# Hunting for a particular band gap among films that contain nitrogen

Calculations with r2SCAN in VASP 6.6.1, made one candidate at a time, are used to find which of 11 films that contain nitrogen reaches a band gap of 1.494 eV, within 0.100 eV.

Here are the candidates alongside their mean nearest-neighbour distance, as found in earlier calculations.

| candidate | crystal structure | film | mean nearest-neighbour distance (Å) |
|---|---|---|---|
| HfMoN2O2(001) | C2/m | 13.0 Å | 1.879 |
| CuSi2N3(110) | Cmc2_1 | 9.5 Å | 1.731 |
| Ba2N(11-20) | R-3m | 7.9 Å | 2.511 |
| NaNO2(110) | Imm2 | 9.1 Å | 1.545 |
| YSc4N5(100) | I4/m | 3.6 Å | 2.109 |
| KCSN(010) | Pbcm | 16.4 Å | 1.720 |
| Al2PN(010) | Cm | 10.4 Å | 1.974 |
| YScN2(100) | P4/nmm | 10.1 Å | 2.196 |
| ZrHfN2(11-20) | P-6m2 | 4.7 Å | 2.105 |
| MgTaN2(110) | P4/mmm | 8.7 Å | 2.112 |
| Si2SnN4(010) | P2_1/m | 4.6 Å | 1.726 |

Looking at earlier results for films that contain nitrogen, a larger mean nearest-neighbour distance generally comes with a smaller band gap. This trend, limited to films that contain nitrogen, shapes the search.

1. First up is KCSN(010): its band gap comes out at 4.631 eV.
2. To bring the value down, the next choice has a larger mean nearest-neighbour distance: YScN2(100), at 2.196 Å, giving 0.869 eV.
3. From the last two results, the linear estimate is a mean nearest-neighbour distance of about 2.117 Å. MgTaN2(110) comes nearest among those not yet tried, with 2.112 Å, and gives 0.000 eV.
4. Here the rule of thumb fails: the value for MgTaN2(110) moves away from the target, so the mean nearest-neighbour distance cannot be all that matters. The search carries on. Since the value is below the target, a crystal with a smaller mean nearest-neighbour distance comes next. CuSi2N3(110), whose mean nearest-neighbour distance is 1.731 Å, yields 2.353 eV.
5. A straight line through the last two results puts the target at a mean nearest-neighbour distance of about 1.870 Å. The nearest of the remaining candidates is HfMoN2O2(001), at 1.879 Å, and it gives 1.465 eV.

That settles it: this is the crystal that meets the target of 1.494 eV.